Sought: the biaxial strain in the (0001) plane at which GeTe (R3m) has a strain normal to the plane of −0.830 %, within 0.200 %. Calculated with LDA in VASP 6.6.1. Runs are possible only at the following settings: -2, -1, +1 and +2 %.

First run at −1 %: 0.943 %. So far the result is too high, and because a crystal that is stretched in a plane usually gets thinner across it, the search moves to +2 %: −1.816 %. By a straight line through the last two runs, the target lies near +0.9 %. At +1 %, the nearest available setting, the result is −0.922 %. That is close enough to the target, so the search stops here.